### Finding the biaxial strain in the (0001) plane that gives Ni3TeO6 (R3) a chosen density

The question is at which biaxial strain in the (0001) plane the density of Ni3TeO6 (R3) reaches 6.33 g/cm³, within 0.01 g/cm³. We answer it with MACE-MPA-0 calculations in MACE. Each run must use one of the settings -3, -2, -1 and 0 %. Other settings are not available.

We begin with -1 %, which yields 6.25 g/cm³.

Known from physics: stretching a crystal usually lowers its density. With the current value too low, the search moves to -3 % and obtains 6.41 g/cm³.

From a linear estimate through the two most recent runs, the target should lie at about -2.0 %. The next run is at -2 %, the nearest available setting, and gives 6.33 g/cm³.

The target is reached within the tolerance after three runs, and the search is complete.